For CuH4C5SN3 (P2_1), we searched for the pressure yielding a density of 2.315 g/cm³ within 0.020 g/cm³, with each run calculated at the r2SCAN+D3(BJ) level in VASP 6.6.1. Runs can be carried out only at 0, 2, 4 and 6 GPa, with no intermediate settings.

The search starts at 0 GPa with a result of 2.146 g/cm³. With the current value too low, the choice of the next setting follows from the fact that pressure raises the density. Accordingly, 2 GPa is calculated next and yields 2.325 g/cm³.

The result lies close enough to 2.315 g/cm³ to fall within the tolerance, and no further runs are needed. By interpolating between the calculated points, we estimate that exactly 2.315 g/cm³ is reached near 1.89 GPa.